# Searching over the share of Ge replaced by C for a wanted lattice parameter a in Si3Ge5 (P3m1)

The question is at what share of Ge replaced by C the lattice parameter a of Si3Ge5 (P3m1) equals 3.047 Å, give or take 0.030 Å. Each run is a rev-vdW-DF2 calculation in CP2K. Calculations can be done at 0, 20, 80 and 100 % and at no other setting.

At 0 %, the result is 3.986 Å. We started at the end of the range, and the result came out too high. That leaves settings on one side only. Next is 20 %, which gives 3.786 Å.

Drawing a straight line through the last two results gives roughly 94 %. The nearest setting we can use is 100 %, and it gives 2.980 Å. The target is crossed somewhere between 20 % and 100 %, so we try 80 %. The result is 3.131 Å. The search ends without a match. The target of 3.047 Å falls between the results for 80 % and 100 %, two neighbouring settings, and neither result is close enough. 100 % comes nearest with 2.980 Å. Interpolating linearly puts the target at about 91 %.